The minimum direct gap of GeSnO4 (Pnc2) should come to 4.159 eV, within 0.050 eV. The biaxial strain in the (001) plane that achieves this is sought with PBE0@PBE in GPAW. Structures come from an earlier relaxation with r2SCAN. At -3, -1.5, 0, +1.5 and +3 % a run is possible, and at no other setting.

Starting at 0 % yields 3.963 eV. Too low so far. With a single point the direction is unknown, so +3 % is tried next, giving 3.215 eV. The last step went the wrong way. Next comes -1.5 %, on the other side. It gives 4.151 eV. Here the search ends, since the result is within the tolerance.